This section finds the biaxial strain in the (001) plane that gives Cd4SeS3 (Cm) a mean nearest-neighbour distance of 2.5833 Å. The tolerance is 0.0020 Å. PBE calculations in VASP are used. Only the settings -4.5, -3, -1.5 and 0 % can be used.

At −1.5 %, the first run gives 2.5713 Å. The current result is too low. It is known that stretching a crystal usually moves its atoms apart. This points to 0 %, which gives 2.5836 Å. This lies within the tolerance. The search stops here, after two runs.